Finding the pressure at which Al2Ga (I4/mmm) reaches a target volume per atom

We want the pressure at which Al2Ga (I4/mmm) has a volume per atom of 16.11 Å³. A tolerance of 0.07 Å³ is allowed. The runs use PBEsol in GPAW 26.7.0. The available settings are 0, 2.5, 5 and 7.5 GPa. No other values can be run.

Starting at 7.5 GPa gives 15.31 Å³. We try 2.5 GPa next, because the value is too low and pressure lowers the volume per atom. The run gives 16.13 Å³. The tolerance is met, and no further run is needed.